# Finding a crystal with a target mean nearest-neighbour distance among crystals that contain tantalum

We search 10 crystals that contain tantalum for a mean nearest-neighbour distance of 2.34 Å, within 0.03 Å, and calculate the mean nearest-neighbour distance for one candidate at a time with r2SCAN+rVV10 in VASP. Each candidate comes with a known mean atomic mass, listed in the table below.

| candidate | structure | mean atomic mass (u) |
|---|---|---|
| TaPd2 | Immm | 131 |
| TiTaO4 | R-3m | 49 |
| TiTaNb2C2 | P3m1 | 73 |
| TaSiC2 | R3m | 58 |
| TaW2N3 | P-6m2 | 98 |
| TaNb3As2P2 | Cm | 84 |
| Ta6SnPb | Pm-3 | 176 |
| TaN | zinc blende | 97 |
| TaAlRu2 | P4/mmm | 103 |
| TaO2 | R-3m | 71 |

To choose the next candidate, I rely on earlier results for crystals that contain tantalum: those with a higher mean atomic mass mostly have a larger mean nearest-neighbour distance.

1. We start with TaN, whose mean nearest-neighbour distance comes out at 2.05 Å.
2. Because the result is too low, we move to a higher mean atomic mass and choose TaAlRu2 (103 u). Its result is 2.65 Å.
3. With the result above the target, we turn to a lower mean atomic mass. The candidate TaW2N3 has a mean atomic mass of 98 u and gives 2.19 Å.

The search toward the target of 2.34 Å ends without a match. Based on the results and the rule I follow, the mean atomic mass should lie between 98 u and 103 u, but none of the candidates I have not yet tried falls there. The closest value belongs to TaW2N3: 2.19 Å.